Biaxial strain in the (100) plane and the volume per atom of W2MoSi6 (C222)

Sought here is the biaxial strain in the (100) plane at which W2MoSi6 (C222) attains a volume per atom of 13.405 Å³, within 0.020 Å³, as calculated with PBEsol in VASP. At present, runs can be set up at 0, +0.5, +1 and +1.5 % only.

Starting at +1 %, the calculation yields 13.498 Å³.

Because stretching a crystal usually gives it more volume, a value that is too high calls for a move toward 0 %. The run there gives 13.297 Å³.

From a linear estimate through the last two runs, the target lies at about +0.54 %. The closest setting, +0.5 %, gives 13.397 Å³.

This lies within the tolerance, and the search ends here.